At which biaxial strain in the (001) plane does the volume per atom of Ba2ZrTiO6 (Amm2) come to 14.193 Å³, within 0.060 Å³? Calculations with PET-OMat-S in UPET are used to answer this. The available settings were limited to -3, -1.5, 0, +1.5 and +3 %.

The first run, at +1.5 %, gives 14.787 Å³.

So far the result is too high, and because stretching a crystal usually gives it more volume, the search moves to −1.5 %. There the calculation gives 14.199 Å³. That result lies close enough to 14.193 Å³, so no further run is needed.